Among 10 crystals that contain cadmium, one with a minimum direct gap of 0.53 eV, within 0.07 eV, is sought. Calculations with PBE in Quantum ESPRESSO 7.5 are run one candidate at a time. Before these calculations, the structures had been relaxed with PBEsol.

All candidates have a known mean atomic mass. The table gives these values.

```
candidate    structure  mean atomic mass (u)
Zn3CdTe4            Pm                 102.4
Nb2Cd2O7         Fd-3m                  47.5
Cd4TeSeS2        P-4m2                  90.0
Cd4HgTe5           I-4                 128.8
Cd4HgS5            I-4                  81.1
Cd3Te2Se         I-4m2                 111.9
CrCdO4        I4_1/amd                  38.1
MgZn2CdO4           Pm                  41.4
Cd4HgTe3Se2       Imm2                 119.1
MgCd3O4           Amm2                  53.2
```

Earlier results for crystals that contain cadmium show a trend. Those with a higher mean atomic mass mostly have a smaller minimum direct gap. We use this to guide the choice.

Nb2Cd2O7 is the first candidate. It gives 2.47 eV.

The value exceeds the target. Cd4HgTe5, whose mean atomic mass is higher at 128.8 u, is calculated next. It gives 0.45 eV.

By a linear estimate, the target needs a mean atomic mass of about 125.6 u. Among the remaining crystals, Cd4HgTe3Se2 is closest at 119.1 u. Its result is 0.18 eV.

The result for Cd4HgTe3Se2 went the wrong way. The mean atomic mass is clearly not the only factor. The search goes on. Since the value is too low, we move to a lower mean atomic mass. The candidate is Zn3CdTe4 (102.4 u), which gives 1.04 eV.

Joining the last two results by a straight line points to a mean atomic mass near 112.3 u. Cd3Te2Se is nearest among those left, with 111.9 u, and gives 0.57 eV.

This matches the target of 0.53 eV. The search stops with this crystal.